For SnS2 (single layer), the share of S replaced by Se is sought at which its mean nearest-neighbour distance comes to 2.5832 Å, within 0.0040 Å, by means of PET-MAD-S 1.6+D3(BJ) calculations performed with UPET. Calculations are available only at 0, 12.5, 50, 75 and 100 %, so the answer can be given only in terms of these settings.

At 100 %, the initial run produces 2.7117 Å. With the first run at one end of the range producing a value that was too high, only settings lying on one side were left to examine. Of these, 50 % came next, and the result was 2.6232 Å.

The last two runs, joined by a straight line, suggest that the target lies at about 27 %. The next run therefore uses 12.5 %, the nearest setting available, and gives 2.5829 Å. The result is thus within the tolerance, which concludes the search after three runs.